For AlN (wurtzite), the question is which pressure brings the mean nearest-neighbour distance to 1.887 Å within 0.001 Å. Calculations with PBEsol in VASP were used to find out. For this part of the report, the only settings that could be modelled were 0, 1.5, 3, 4.5 and 6 GPa.

The first run, at 0 GPa, gives 1.891 Å.

It is known that pressure usually brings the atoms closer together. As the result up to this point was too high, this pointed towards 3 GPa, which gave 1.882 Å.

The last two runs, joined by a straight line, point to about 1.3 GPa. At 1.5 GPa, the closest setting to that, the value is 1.887 Å.

As this falls within the tolerance, no further runs were needed.